For Mg2TeS (Cm), a minimum direct gap of 2.375 eV is targeted, with a tolerance of 0.020 eV. The thickness of a film with (010) faces is varied, and each setting is calculated with PBE in VASP 6.6.1. The calculations are available only at the following settings: 4.3, 6.5, 8.7 and 10.8 Å.

A first calculation is made at 4.3 Å. It yields 3.016 eV. The first run was made at an extreme setting. Its result was too high. This left only the settings on one side as candidates. The next choice was 6.5 Å, which gave 2.436 eV.

The last step went the right way but not far enough. The next run is at 8.7 Å, further on. It gives 2.376 eV. With this result, the target of 2.375 eV is met within the tolerance. The search is complete.